### Which of the films with (10-10) faces that contain nitrogen meets the density of states near the Fermi level requirement

This memo describes a search among 8 films with (10-10) faces that contain nitrogen for a crystal whose density of states near the Fermi level is 0.39 states/eV per atom, within 0.01 states/eV per atom. Each candidate is calculated in turn with LDA in Quantum ESPRESSO 7.5.

The table below lists the mean nearest-neighbour distance of every candidate, taken from earlier calculations.

| candidate | crystal structure | film | mean nearest-neighbour distance (Å) |
|---|---|---|---|
| TaMoN2(10-10) | P-3m1 | 7.4 Å | 2.1097 |
| Sc2VN3(10-10) | P-3m1 | 5.2 Å | 1.9642 |
| Hf2CN(10-10) | R-3m | 4.6 Å | 2.0762 |
| TiMoN2(10-10) | P-3m1 | 4.9 Å | 2.0187 |
| ZrTiN2(10-10) | R-3m | 3.6 Å | 2.0317 |
| NbN(10-10) | NiAs type | 5.1 Å | 2.1045 |
| Hf3CN2(10-10) | P-3m1 | 11.0 Å | 2.1436 |
| ZrN(10-10) | NiAs type | 8.2 Å | 2.2096 |

Earlier results for films with (10-10) faces that contain nitrogen show that those with a larger mean nearest-neighbour distance mostly have a lower density of states near the Fermi level. This guides the choice of candidates. The first candidate is Hf3CN2(10-10), and its density of states near the Fermi level comes out at 0.27 states/eV per atom. That is too low. A candidate with a smaller mean nearest-neighbour distance is needed, so Hf2CN(10-10) (2.0762 Å) comes next and gives 0.52 states/eV per atom. A linear estimate from the last two results places the target near a mean nearest-neighbour distance of 2.1112 Å. The closest remaining candidate is TaMoN2(10-10) (2.1097 Å), which gives 0.39 states/eV per atom. The result lies within the tolerance, which makes this the crystal the search set out to find.